Which of 13 films that contain beryllium had an electron affinity of 3.53 eV, within 0.06 eV? We calculated one candidate after another with r2SCAN in the unnamed plane-wave code. Each candidate's mean nearest-neighbour distance, taken from earlier calculations, is given in the table.

| candidate | crystal structure | film | mean nearest-neighbour distance (Å) |
|---|---|---|---|
| BeSnP2(110) | – | 10 Å, P at the surface | 2.2360 |
| Be3CdSeS3(11-20) | R3m | 7.2 Å | 2.1365 |
| BeAg2SnS4(100) | I-4 | 14.1 Å | 2.2307 |
| BeO(101) | P4_2/mnm | 4.6 Å | 1.5181 |
| ZnBeTe2(110) | I-42d | 6.2 Å | 2.4432 |
| BeSnSb2(110) | I-42d | 19.2 Å | 2.5427 |
| ZnBe3Te2S2(11-20) | R3m | 7.7 Å | 2.2063 |
| BeAg2SnSe4(100) | I-4 | 5.9 Å | 2.3718 |
| BeCdHgSe3(11-20) | P3m1 | 4.1 Å | 2.3721 |
| MgBe2As2(11-20) | P-3m1 | 15.1 Å | 2.3481 |
| Be5Sn5As4P6(110) | – | 10 Å, As at the surface | 2.2524 |
| BeSe(110) | zinc blende | 9.2 Å | 2.1892 |
| Zn2BeSe2S(11-20) | P3m1 | 9.5 Å | 2.2532 |

Among films that contain beryllium, earlier results had shown that the electron affinity was mostly larger where the mean nearest-neighbour distance was larger. We used this to pick candidates.

We started with Be3CdSeS3(11-20), which gave 3.21 eV. Too low: the next choice was ZnBe3Te2S2(11-20), whose mean nearest-neighbour distance was larger at 2.2063 Å. The result was 3.17 eV. For ZnBe3Te2S2(11-20), the value went the wrong way, which showed that the mean nearest-neighbour distance was not the only factor. We carried on. Since the result was too low, we chose Zn2BeSe2S(11-20), with a larger mean nearest-neighbour distance of 2.2532 Å. It gave 3.22 eV. This was too low, so the next candidate had a larger mean nearest-neighbour distance: BeAg2SnSe4(100), at 2.3718 Å. It gave 5.30 eV. This was too high, so the next candidate had a smaller mean nearest-neighbour distance: MgBe2As2(11-20), at 2.3481 Å. It gave 3.56 eV. This crystal was the one sought, which ended the search.